Problem: which of 8 crystals of three elements has a formation energy of -1.1355 eV/atom, within 0.0600 eV/atom? I calculate the formation energy with r2SCAN in VASP, one candidate at a time. From earlier calculations, the candidates have the following mean nearest-neighbour distances.

```
candidate  structure  mean nearest-neighbour distance (Å)
NbMoO5          I4mm                                1.868
ScAlN2        Pmn2_1                                1.944
Sc3AlC         Pm-3m                                2.442
Ti3Al8Mo        Amm2                                2.690
RbPt2S3         R-3m                                2.531
NbAlCu2       P4/mmm                                2.576
Sn3Te2Se        C2/m                                3.073
TiCr3N4        Pm-3m                                2.096
```

I choose using a trend from earlier results for crystals of three elements: where the mean nearest-neighbour distance is larger, the formation energy is mostly higher as well.

The first candidate is RbPt2S3. Its formation energy is -0.8279 eV/atom. To bring the value down I need a smaller mean nearest-neighbour distance, so I calculate Sc3AlC (2.442 Å) and find -0.7271 eV/atom. The result for Sc3AlC moved away from the target, against the rule of thumb. So the mean nearest-neighbour distance is not all that counts, and I continue the search. To bring the value down I need a smaller mean nearest-neighbour distance, so I calculate TiCr3N4 (2.096 Å) and find -1.0948 eV/atom. Answer: TiCr3N4. Its value of -1.0948 eV/atom meets the target after three runs.